**Finding the biaxial strain in the (10-10) plane that gives CdSe (wurtzite) the wanted volume per atom**

This search concerns CdSe (wurtzite). We want the biaxial strain in the (10-10) plane at which its volume per atom is 28.029 Å³, within 0.050 Å³. All runs use HSEsol in the unnamed code. The available settings are -2, -1, 0, +1 and +2 %. No other values can be used.

Run 1 is at 0 %. We get 27.927 Å³. The current value is too low. Because stretching a crystal usually gives it more volume, the next setting is +1 %. This run gives 28.175 Å³. The closest result is 27.927 Å³, from 0 %. It is still outside the tolerance. The target 28.029 Å³ lies between the results for the neighbours 0 % and +1 %. A straight line between these results crosses the target at about +0.4 %.